### Screening of crystals that contain lead by maximum zone-centre phonon frequency without LO shift

This section describes a search among 12 crystals that contain lead for a maximum zone-centre phonon frequency without LO shift of 808 cm⁻¹, with a tolerance of 30 cm⁻¹. Calculations are performed with PET-OMat-S in UPET, one candidate at a time. Earlier calculations provide the bulk modulus for each candidate. These values are collected below.

<table>
<tr><th>candidate</th><th>structure</th><th>bulk modulus (GPa)</th></tr>
<tr><td>NaPbSb</td><td>P4/nmm</td><td>21.31</td></tr>
<tr><td>Si3Pb2C5</td><td>Cm</td><td>148.83</td></tr>
<tr><td>Na2SnPb</td><td>P6_3/mmc</td><td>23.11</td></tr>
<tr><td>Si5PbN8</td><td>R-3m</td><td>224.27</td></tr>
<tr><td>ZnCd3PbTe4Se</td><td>C222</td><td>34.02</td></tr>
<tr><td>HfNiPb</td><td>half-Heusler</td><td>118.71</td></tr>
<tr><td>ScVPb2O6</td><td>P4/mmm</td><td>142.62</td></tr>
<tr><td>Cd2GePbAs4</td><td>I-4</td><td>44.72</td></tr>
<tr><td>Pb4TeSe2S</td><td>P4/mmm</td><td>42.34</td></tr>
<tr><td>Li2MgGe2Pb</td><td>R3m</td><td>37.22</td></tr>
<tr><td>Si3Ge2PbC2</td><td>P3m1</td><td>87.29</td></tr>
<tr><td>Zn3PbTe2SeS</td><td>Cm</td><td>36.12</td></tr>
</table>

For crystals that contain lead, it is known from earlier results that a higher bulk modulus is mostly accompanied by a higher maximum zone-centre phonon frequency without LO shift. This trend is used to select the next candidate.

As the first candidate, Cd2GePbAs4 is calculated, and its maximum zone-centre phonon frequency without LO shift comes out as 231 cm⁻¹. The last result falls short of the target. A candidate with a higher bulk modulus is therefore calculated: ScVPb2O6 (142.62 GPa), which yields 704 cm⁻¹. From the last two results, a linear estimate points to a bulk modulus of roughly 164.15 GPa. Among those left, Si3Pb2C5 is closest with 148.83 GPa. It returns 806 cm⁻¹. The target is thereby met within the tolerance, and this crystal is taken as the one looked for.